# On the dependence of the band gap of Sc4S3O3 (P2/m) on pressure

For Sc4S3O3 (P2/m), we seek the pressure that brings the band gap to 0.20 eV, allowing a deviation of 0.02 eV. The values come from unnamed-code calculations with r2SCAN+D3(BJ). Calculations are available at 0, 4, 8 and 16 GPa and at no other settings.

A first calculation is made at 0 GPa and returns 0.39 eV. The first run was placed at one end of the range of settings, and its result came out too high. Only settings on one side are left to try, so the search moves to 4 GPa, which gives 0.29 eV. A straight line through the last two runs reaches the target at about 7.6 GPa. The nearest available setting is 8 GPa, which gives 0.21 eV. This lies within the tolerance of the target, and the search ends after three runs.